For WAs2 (C2/m), the goal is a volume per atom of 17.034 Å³ within 0.020 Å³, and MS-B86bl calculations in VASP 6.6.1 are used to find the biaxial strain in the (001) plane that achieves it. Only the settings -1, -0.5, 0, +0.5 and +1 % were available for the calculations, and any answer must be drawn from them.

Starting at 0 %, the calculation returns 16.800 Å³.

The value so far was too low. Because stretching a crystal usually gives it more volume, the next run used +1 %, which gave 17.030 Å³. That is close enough to the target of 17.034 Å³, and the search is complete after two runs.